Which of 10 crystals that contain gallium has a formation energy of -1.31 eV/atom, within 0.02 eV/atom? The formation energy is calculated for one candidate at a time with r2SCAN in the unnamed code.

Values of the volume per atom are already available for all candidates from earlier calculations and are summarized in the following table.

| candidate | volume per atom (Å³) |
|---|---|
| AlGa2InSb4 (Amm2) | 30.546 |
| Ga3In3Sb2As4 (Cm) | 27.649 |
| YAlGaN3 (Cm) | 12.800 |
| Ga2In4Sb5As (P3m1) | 31.965 |
| GaIn3As4 (P-43m) | 26.971 |
| Ga2AsP (R-3m) | 17.829 |
| GaIn3As2P2 (P-4m2) | 25.617 |
| Zn3Ga3SbAs2S3 (Cm) | 22.272 |
| Al10GaInAs12 (Amm2) | 23.281 |
| AlGaAsN (Pmm2) | 16.040 |

Among crystals that contain gallium, a larger volume per atom has mostly gone together with a higher formation energy in earlier results, and the choice of candidates is guided by this. Starting with Ga3In3Sb2As4, we obtain a formation energy of -0.32 eV/atom. Since the result is too high, the next candidate should have a smaller volume per atom. We choose AlGaAsN, with 16.040 Å³, and obtain -0.47 eV/atom. The value exceeds the target, so we turn to a smaller volume per atom and calculate YAlGaN3 (12.800 Å³), which yields -1.32 eV/atom. The search thus ends with this crystal, which meets the target within the tolerance.